## Matching a set density within crystals of three elements

Which of 12 crystals of three elements has a density of 9.8 g/cm³, within 0.3 g/cm³? The density is calculated for one candidate at a time with MACE-MPA-0 in MACE. For all candidates, the mean atomic mass is known beforehand:

| candidate | structure | mean atomic mass (u) |
|---|---|---|
| Al2NiRh | P4/mmm | 53.89 |
| NbAl2Ru3 | Cmmm | 75.01 |
| CoNiGe2 | Pmc2_1 | 65.72 |
| FeNi4Pt2 | R-3m | 97.25 |
| In3Ni2Au | Cmmm | 109.80 |
| MnNi2Pt | C2/m | 91.85 |
| NbGaO4 | Pmc2_1 | 37.77 |
| Pb2SeS | Pmmn | 131.36 |
| SrSnN2 | P4/nmm | 58.59 |
| Li5LaSi4 | P4/m | 28.59 |
| InCuPd | P3m1 | 94.93 |
| Co4NiSi10 | I4/m | 38.35 |

In earlier results for crystals of three elements, the density is mostly higher when the mean atomic mass is higher. This is used to choose the next candidate.

For FeNi4Pt2, the first candidate, the density comes out as 12.6 g/cm³. Too high. The next choice is CoNiGe2, whose mean atomic mass is lower at 65.72 u. It yields 8.1 g/cm³. The straight line through the last two results reaches the target at a mean atomic mass of about 77.63 u, and NbAl2Ru3 (75.01 u) is closest among those left. It gives 8.6 g/cm³. Linear estimate: mean atomic mass about 97.31 u. Nearest remaining candidate: InCuPd, at 94.93 u. Result: 9.7 g/cm³. This is the crystal sought, and the search ends.